Calculations with GPAW, using PBE, are performed candidate by candidate in order to find which of 10 crystals of space group P-1 that contain oxygen has a band gap of 1.152 eV, within 0.060 eV.

Previous calculations provide the volume per atom for all of the candidates. These values are given below.

| candidate | volume per atom (Å³) |
|---|---|
| HfSiSn2O8 | 10.5 |
| BiSbAs2O10 | 14.8 |
| Rb4SnO4 | 23.7 |
| SiGeSn2O8 | 10.6 |
| NaZnP2HO7 | 11.4 |
| CaFe2O4 | 11.5 |
| VBi2SbO8 | 13.2 |
| HfSi2GeO8 | 9.6 |
| Al2SnO5 | 11.0 |
| Hf2SiGeO8 | 10.8 |

Among crystals of space group P-1 that contain oxygen, a larger volume per atom has generally gone together with a smaller band gap in earlier results. The search makes use of this.

We begin with Al2SnO5, which gives 2.309 eV. This is too high, so a crystal with a larger volume per atom is taken next: BiSbAs2O10, whose volume per atom is 14.8 Å³. It gives 1.146 eV. This is the crystal that was sought, and the search ends after two runs.